Which of 12 crystals of space group Pm has a mean nearest-neighbour distance of 2.59 Å, within 0.01 Å? The mean nearest-neighbour distance is calculated for one candidate at a time with optB86b-vdW in VASP.

The candidates, with their known mean atomic mass:

| candidate | mean atomic mass (u) |
|---|---|
| PtSnSe2S2 | 89.31 |
| Ge4TeSeO2 | 66.14 |
| Si5Sn3 | 62.07 |
| Sn4TeSeS2 | 93.19 |
| Sn2Se3S | 84.40 |
| Pt3IrSi4 | 111.22 |
| HfTa3Si2Ge2 | 115.35 |
| SiGe | 50.36 |
| Ge4TeSeS2 | 70.15 |
| Pb4TeSeS2 | 137.44 |
| HfTi3Si2Ge2 | 65.44 |
| TiPtSe2S2 | 77.50 |

In earlier results for crystals of space group Pm, those with a higher mean atomic mass mostly showed a larger mean nearest-neighbour distance. Candidates are chosen with this in mind. Calculation begins with Pt3IrSi4, whose mean nearest-neighbour distance is 2.42 Å. To raise the result, Pb4TeSeS2, with a higher mean atomic mass of 137.44 u, is calculated next: 2.91 Å. The last two results, joined by a straight line, point to a mean atomic mass near 120.32 u. Among those left, HfTa3Si2Ge2 at 115.35 u is closest, and it gives 2.59 Å. This meets the target of 2.59 Å within the tolerance, so the crystal is the one looked for.